We searched among 11 crystals that contain rubidium for one with an elastic constant C13 of 15.31 GPa, within 1.00 GPa, calculating the elastic constant C13 with PET-MAD-S 1.6+D3(BJ) in UPET for one candidate at a time. Earlier calculations provide the formation energy for each candidate, and these values are collected in the following table.

<table>
<tr><th>candidate</th><th>structure</th><th>formation energy (eV/atom)</th></tr>
<tr><td>Rb4TiPtH12</td><td>P-3m1</td><td>-0.25</td></tr>
<tr><td>RbYF4</td><td>R-3m</td><td>-4.04</td></tr>
<tr><td>Rb4SrSe2F2</td><td>P4/mmm</td><td>-1.81</td></tr>
<tr><td>Rb2CdCl2F2</td><td>P4/mmm</td><td>-2.39</td></tr>
<tr><td>Rb4TiPtCl12</td><td>P-3m1</td><td>-1.84</td></tr>
<tr><td>RbN3</td><td>P4/mmm</td><td>-0.26</td></tr>
<tr><td>CsRbTiF6</td><td>P3m1</td><td>-3.59</td></tr>
<tr><td>Rb2MgZnF6</td><td>P4/mmm</td><td>-3.24</td></tr>
<tr><td>Rb2BaZnF6</td><td>P4/mmm</td><td>-3.13</td></tr>
<tr><td>Rb4TiPtBr12</td><td>P-3m1</td><td>-1.62</td></tr>
<tr><td>Rb5PF2</td><td>P4/mmm</td><td>-1.55</td></tr>
</table>

For crystals that contain rubidium, a higher formation energy has mostly been found alongside a lower elastic constant C13 in earlier results, which informed the order in which candidates were examined. The search started with Rb2CdCl2F2, whose elastic constant C13 comes out as 2.90 GPa. As the value lies below the target, the search continued with CsRbTiF6, which has a lower formation energy of -3.59 eV/atom and gives 17.17 GPa. A straight line through the last two results puts the target at a formation energy of about -3.43 eV/atom. Of those left, Rb2MgZnF6 comes nearest (-3.24 eV/atom), and it gives 51.09 GPa. Unexpectedly in light of the rule of thumb, Rb2MgZnF6 brings the value further from the target, implying that more than the formation energy is involved. We then continued the search. As the value lies above the target, the search continued with Rb2BaZnF6, which has a higher formation energy of -3.13 eV/atom and gives 15.59 GPa. With agreement within the tolerance, this crystal is the one sought, found after four runs.